## Screening crystals that contain aluminium for a target density

The aim of this numerical experiment is to find, among 9 crystals that contain aluminium, one whose density is 6.729 g/cm³ within 0.200 g/cm³. The density is calculated with PET-OMat-S in UPET, one candidate at a time.

Already available for every candidate is the mean atomic mass, listed in the following table.

```
candidate          structure  mean atomic mass (u)
Zr8Al4CN3              P-3m1                  55.7
HfAlB4                  Pmmm                  41.5
Ta5AlC6                P-3m1                  83.6
AlCuNCl                  R3m                  35.0
ZnBe2Al2Pd                Pm                  40.6
Al5Sb3AsP                R3m                  60.6
Al3PtRu2              P4/mmm                  79.7
VAlO3       cubic perovskite                  25.2
Al2Cu2Pt                C2/m                  75.2
```

Among crystals that contain aluminium, a higher mean atomic mass has in earlier results mostly gone together with a higher density. The search uses this to decide which candidate to try. The first candidate is Al3PtRu2, for which the density comes out as 9.557 g/cm³. This is too high, so the next candidate should have a lower mean atomic mass. We choose Al5Sb3AsP, whose mean atomic mass is 60.6 u, and obtain 3.747 g/cm³. By a straight line through the last two results, the target lies near a mean atomic mass of 70.4 u. Al2Cu2Pt comes closest among the rest (75.2 u) and gives 9.181 g/cm³. With the target set at 6.729 g/cm³, the computed values and the rule behind the search indicate that the crystal sought should have a mean atomic mass somewhere between 60.6 u and 75.2 u. None of the untried candidates lies in that range, so the search ends after three runs. The result that came nearest was 9.181 g/cm³, obtained for Al2Cu2Pt.